## Determining the biaxial strain in the (110) plane that yields a target volume per atom in Y3InC (Pm-3m)

The aim is to determine the biaxial strain in the (110) plane at which the volume per atom of Y3InC (Pm-3m) reaches 23.855 Å³ to within 0.080 Å³. The question is addressed through calculations with PBEsol in GPAW 26.7.0. Runs were possible at -2.4, -1.2, 0, +1.2 and +2.4 % only, and the discussion below is confined to these settings.

A first run is made at -2.4 %, yielding 22.151 Å³. At 0 %, the calculation gives 22.966 Å³. This setting was selected because the preceding value was too low and because stretching a crystal usually gives it more volume. A linear estimate based on the last two runs places the target near +2.6 %. The closest setting that can be used is +2.4 %, and there the result is 23.815 Å³. This lies within the tolerance, and the search therefore ends after three runs.